For Sr2ZrSnO6 (I4/m), find the biaxial strain in the (110) plane that gives a minimum direct gap of 3.83 eV, within 0.03 eV. Method PBEsol, program VASP. The settings are limited to -2, -1, 0, +1 and +2 %.

Start at 0 %, giving 4.09 eV. The value is above target. One run does not show which way to go, so -1 % is tried next, giving 4.22 eV.

By a linear estimate the target lies at about +2.0 %. Next run at +2 %, the nearest setting: 3.83 eV. This lies within tolerance. No further runs are needed.

Below is every run from this text, in run order.

```
strain (%)	minimum direct gap (eV)
0	4.09
-1	4.22
2	3.83
```